### A crystal of required Debye temperature, sought among crystals that contain germanium

The task is to find, among 12 crystals that contain germanium, one with a Debye temperature of 166 K to within 20 K. Candidates are calculated one by one with SevenNet-0 in SevenNet.

The mean nearest-neighbour distance of each candidate is known from earlier calculations and is listed below.

| candidate | structure | mean nearest-neighbour distance (Å) |
|---|---|---|
| GeSn2Pb | Pmm2 | 2.7793 |
| SiGe2SnO8 | P-1 | 1.8623 |
| ZrSiGeSnO8 | I-4m2 | 1.7793 |
| ZrGeO4 | I-4m2 | 1.9546 |
| Mg2SiGeO6 | Cc | 1.7632 |
| Si2GeSn3N8 | Pm | 1.8549 |
| HfSiGePbO8 | P-1 | 1.8840 |
| VGeO4 | Cmmm | 1.9226 |
| CdGeAs2 | I-42d | 2.5361 |
| NiGe2 | fluorite | 2.4894 |
| SiGeSn2O8 | C2/m | 1.8835 |
| SiGe2SnO8 | Pmmm | 1.8814 |

Earlier results for crystals that contain germanium show that those with a larger mean nearest-neighbour distance mostly have a lower Debye temperature. This guides the choice of candidate. The search begins with SiGeSn2O8, which gives 637 K. With the result above the target, GeSn2Pb follows, having a mean nearest-neighbour distance of 2.7793 Å, which is larger. Its result is 110 K. The value lies below the target, so CdGeAs2, whose mean nearest-neighbour distance of 2.5361 Å is smaller, is calculated next, giving 171 K. As the value meets the target of 166 K within the tolerance, the search ends with this crystal.